The question was at which biaxial strain in the (0001) plane the density of In6Sb2As3P (P3m1) would come to 6.71 g/cm³, with a tolerance of 0.01 g/cm³. Calculations with SevenNet-0 in SevenNet 0.13.0 were used to answer it. Calculations were possible only at -2.4, -1.2, 0, +1.2 and +2.4 %, so the search was restricted to these settings.

We started at 0 %, which gave 6.57 g/cm³.

So far the value had been too low. It is established that stretching a crystal usually lowers its density, so −2.4 % was chosen for the next run, and it gave 6.71 g/cm³.

With this result inside the tolerance, the search was complete after two runs.